## Matching a target in-plane stress in PdS (NiAs type) by varying the biaxial strain in the (0001) plane

Which biaxial strain in the (0001) plane gives PdS (NiAs type) an in-plane stress of -1.539 GPa, within 0.300 GPa? To find out, we ran PBEsol calculations in VASP at several settings. The available settings for this search are -2, -1, +1 and +2 %, so the answer has to be taken from these alone.

The initial setting is +1 %, and it gives 1.727 GPa.

With the value too high, the choice of the next setting follows from the fact that more stretching needs more tensile stress. Accordingly, -1 % is tried next, and it yields -1.621 GPa.

This lies within the tolerance, which completes the search.

An interpolation between the calculated points places the exact value of -1.539 GPa near -0.95 %.